Screening crystals that contain tungsten by bulk modulus

The question was which of 10 crystals that contain tungsten has a bulk modulus of 167.9 GPa, within 5.0 GPa. The bulk modulus had to be calculated with PET-MAD-S 1.6 in UPET for one candidate at a time.

Earlier calculations provide the volume per atom for all of the candidates, which I list here.

```
candidate        volume per atom (Å³)
Ta4WMoC2N4 (Cm)                  11.4
VW2CN2 (P3m1)                     9.8
TaWMo4P6 (Pmm2)                  14.7
TaNb3W4 (Cmmm)                   17.0
Ti2WSnS8 (C2/m)                  20.5
IrWO5 (Amm2)                     13.0
TaWO4 (Cmmm)                     11.4
Cu3W4 (P6/mmm)                   13.9
W5Si9Ge (Fmm2)                   13.5
Ti2NbWO8 (Imm2)                  11.0
```

To choose the next candidate, I relied on earlier results for crystals that contain tungsten: those with a larger volume per atom mostly show a lower bulk modulus.

1. The first candidate was W5Si9Ge, for which the bulk modulus came out as 199.3 GPa.
2. To bring the value down, the next crystal needed a larger volume per atom. I took Cu3W4, with 13.9 Å³, and the result was 226.3 GPa.
3. The value for Cu3W4 departed from the target rather than approaching it. The volume per atom therefore cannot be all that matters, but the search continued. To bring the value down, the next crystal needed a larger volume per atom. I took TaNb3W4, with 17.0 Å³, and the result was 164.9 GPa.

That result identifies the crystal I was looking for, and no further candidates were examined.